Calculations with HSE06@PBE, run in GPAW, are used here to find which of 8 films with (11-20) faces has an electron affinity of 1.52 eV, within a tolerance of 0.06 eV, testing one candidate at a time. The atomic positions and cell shapes come from an earlier relaxation with r2SCAN, a different method from the one used for the values themselves. The table below gives the band gap for each candidate, taken from earlier calculations.

| candidate | crystal structure | film | band gap (eV) |
|---|---|---|---|
| Mg4Se3S(11-20) | P-6m2 | 8.9 Å | 3.157 |
| Al2GaAs3(11-20) | P3m1 | 6.0 Å | 0.995 |
| GaAlAs2(11-20) | R3m | 12.2 Å | 1.604 |
| Sn2TeSe(11-20) | R-3m | 8.7 Å | 1.099 |
| Li2S(11-20) | P6_3/mmc | 3.9 Å | 3.884 |
| MgHgSe2(11-20) | R3m | 4.3 Å | 2.788 |
| NaBiS2(11-20) | R-3m | 12.2 Å | 2.371 |
| KInS2(11-20) | R-3m | 3.9 Å | 3.574 |

Among films with (11-20) faces, a larger band gap has mostly gone together with a smaller electron affinity in earlier results, and the search makes use of this.

Starting with Al2GaAs3(11-20), we find an electron affinity of 4.69 eV. Too high, so we move to a larger band gap. The choice is Li2S(11-20), whose band gap is 3.884 eV, and its result is 1.51 eV. With this, the target of 1.52 eV is met within the tolerance, and the search among the crystals is over.